Which of the boron-doped crystals meets a target maximum gap near the Fermi level

This search looks for a maximum gap near the Fermi level of 0.644 eV, within 0.100 eV, among 10 boron-doped crystals, calculating one candidate at a time with r2SCAN+D3(BJ) in the unnamed code.

The distance to the site's neighbours of every candidate is known from earlier calculations:

```
candidate,crystal structure,defect,mean distance to neighbours (Å)
Ge3N4,P31c,"B-doped, cell of 28 atoms",1.6040
Sb2Te3,R-3m,"B-doped, cell of 35 atoms",3.1508
MgGeN2,Pna2_1,"B-doped, cell of 32 atoms",1.6139
Mg2SiSnO6,R3,"B-doped, cell of 40 atoms",2.1696
Mg4CdO5,I4/m,"B-doped, cell of 40 atoms",1.9969
SiS2,P2_1/c,"B-doped, cell of 36 atoms",1.9317
InSe,P-6m2,"B-doped, cell of 32 atoms",2.2709
LiNbO3,R3c,"B-doped, cell of 40 atoms",2.1514
SnC,P6_3mc,"B-doped, cell of 36 atoms",2.2052
SnS2,CdI2 type,"B-doped, cell of 27 atoms",2.3591
```

Earlier results for boron-doped crystals show that a larger distance to the site's neighbours mostly goes with a smaller maximum gap near the Fermi level. This guides the choice.

Candidate one is B-doped SnC, at 0.857 eV. This is too high, so the next candidate has a larger distance to the site's neighbours: B-doped InSe, at 2.2709 Å. It gives 0.556 eV. That matches the target of 0.644 eV, so this is the crystal sought. The search ends after two runs.